# A search over films that contain oxygen for a set ionisation energy

We have 14 films that contain oxygen. We look for one with an ionisation energy of 3.9 eV, within 0.1 eV. Each candidate is calculated separately with PBEsol, using the unnamed plane-wave code. The table lists the mean nearest-neighbour distance for each candidate. These values come from earlier calculations.

| candidate | crystal structure | film | mean nearest-neighbour distance (Å) |
|---|---|---|---|
| Sr2TaGaO6(100) | I4/m | 11.1 Å | 2.03 |
| GaInO3(0001) | R-3 | 4.7 Å | 1.99 |
| KNa2AsO4(100) | I-42m | 5.7 Å | 1.94 |
| ZrSiO4(001) | I4_1/a | 13.1 Å | 1.73 |
| TiZnO3(10-11) | R-3 | 4.2 Å | 1.88 |
| SiO2(010) | Pna2_1 | 10.6 Å | 1.60 |
| ZrTiO4(100) | Pmma | 7.8 Å | 1.92 |
| La5Bi5S2O18(001) | – | 10 Å, S at the surface | 2.17 |
| La2MgHfSO5(11-20) | – | 11 Å, S at the surface | 2.13 |
| TiWO5(100) | Pmn2_1 | 5.7 Å | 1.78 |
| HfO2(010) | Pnma | 9.9 Å | 2.07 |
| GeTe2O6(010) | P2_1/c | 6.9 Å | 1.91 |
| VTlO3(010) | Pbcm | 5.5 Å | 1.85 |
| La2O3(11-20) | P-3m1 | 9.8 Å | 2.32 |

Earlier results for films that contain oxygen show that those with a larger mean nearest-neighbour distance mostly have a lower ionisation energy. We use this to choose the next candidate.

The first candidate is Sr2TaGaO6(100). Its ionisation energy comes out as 5.9 eV. We are too high. A crystal with a larger mean nearest-neighbour distance should help. La2O3(11-20) has 2.32 Å and gives 3.9 eV. This crystal meets the target of 3.9 eV. We stop after two runs.